At what biaxial strain in the (110) plane does the density of SrLaGaO4 (I4mm) come to 6.222 g/cm³, within 0.007 g/cm³? This is settled by calculations with UPET using PET-OMat-S. Because runs can be performed only at 0, +0.5, +1 and +1.5 %, the discussion that follows is confined to these settings.

The search begins at 0 %, where the result is 6.243 g/cm³. The result so far was too high, and since stretching a crystal usually lowers its density, the next run used +1 %, which gave 6.170 g/cm³. Linear estimation from the two most recent results places the target near +0.29 %. The closest setting on offer is +0.5 %, where the result is 6.206 g/cm³. The target of 6.222 g/cm³ falls between the results for 0 % and +0.5 %, two neighbouring settings, and since neither is within the tolerance, the search concluded without a match. The closest result is that of +0.5 %, at 6.206 g/cm³, while a straight line between the two points meets the target at about +0.28 %.

All of the runs mentioned in this section appear in the table below, listed in the order they were performed.

| strain (%) | density (g/cm³) |
|---|---|
| 0 | 6.243 |
| 1 | 6.170 |
| 0.5 | 6.206 |